The question for Ga3AsP2 (P3m1) is at which biaxial strain in the (0001) plane its minimum direct gap reaches 1.12 eV, within 0.02 eV. We answer it with PBE+D3 calculations in SIESTA. Before these calculations, the structures had already been relaxed with PBEsol. The available settings are -1.6, -0.8, 0, +0.8 and +1.6 %, and any answer must come from this list.

The search begins at +0.8 %, with a result of 1.26 eV. Too high, and with one run we do not know in which direction to change the setting. The second run, at -0.8 %, gives 1.41 eV. From a linear estimate through the last two points, the target lies near +2.29 %. We ran the closest available setting, +1.6 %, and obtained 1.13 eV. That result falls inside the tolerance, and the search ends after three runs.